Using UPET 0.3.1 with PET-MAD-S 1.6+D3(BJ), 9 crystals that contain arsenic are screened one at a time for a Young's modulus of 21.5 GPa, within 2.0 GPa.

Earlier calculations give the volume per atom for every candidate, as listed below.

| candidate | structure | volume per atom (Å³) |
|---|---|---|
| Y5AlAs6 | P-6m2 | 28.76 |
| Al2In2SbAsP2 | Pmm2 | 25.30 |
| Al5SbAs3P | R3m | 23.30 |
| Al3Ga2As5 | R3m | 22.52 |
| Ga5SbAs2P2 | R3m | 22.52 |
| K4Ag2BiAs | Amm2 | 31.60 |
| In6As5P | P3m1 | 27.54 |
| Al3In3As2P4 | Cm | 23.47 |
| Al4SbAs3 | R3m | 24.12 |

Earlier results for crystals that contain arsenic show that those with a larger volume per atom mostly have a lower Young's modulus. This guides the choice of candidates.

Run 1: Al4SbAs3, with 91.1 GPa. Too high. Moving to a larger volume per atom, the next candidate is K4Ag2BiAs (31.60 Å³), which gives 22.0 GPa. Since this crystal fits, the search stops after two runs.